A target Fermi velocity among crystals that contain germanium

We search 10 crystals that contain germanium for a Fermi velocity of 3.79 ×10⁵ m/s, within 0.20 ×10⁵ m/s, calculating one candidate after another with PBE in GPAW.

We already have the mean nearest-neighbour distance for all candidates from earlier calculations. Here they are.

```
candidate	structure	mean nearest-neighbour distance (Å)
MoGe2	I4/mmm	2.69
ZrTaGe2	Immm	2.69
Mn3Ge	Cu3Au type	2.58
Li2AuGe	F-43m	2.71
CaSiGe	R3m	2.70
NbGeSnC	P3m1	2.23
ZrNiGe2	Immm	2.47
RhGe	CsCl type	2.67
Mg2CuGe	F-43m	2.84
HfGeSnC	Pmm2	2.30
```

For crystals that contain germanium, earlier results point to a pattern: when the mean nearest-neighbour distance is larger, the Fermi velocity is mostly higher as well. We choose candidates with that in mind. First up is Mg2CuGe, which gives 9.13 ×10⁵ m/s. Too high, which points to a smaller mean nearest-neighbour distance. ZrNiGe2, at 2.47 Å, gives 4.14 ×10⁵ m/s. Since that is too high, we choose HfGeSnC, with a smaller mean nearest-neighbour distance of 2.30 Å, and obtain 4.18 ×10⁵ m/s. HfGeSnC went the wrong way despite its mean nearest-neighbour distance. So mean nearest-neighbour distance alone does not decide it, and the search goes on. Since that is too high, we choose NbGeSnC, with a smaller mean nearest-neighbour distance of 2.23 Å, and obtain 3.76 ×10⁵ m/s. The search stops with this crystal, since it is the one we were looking for.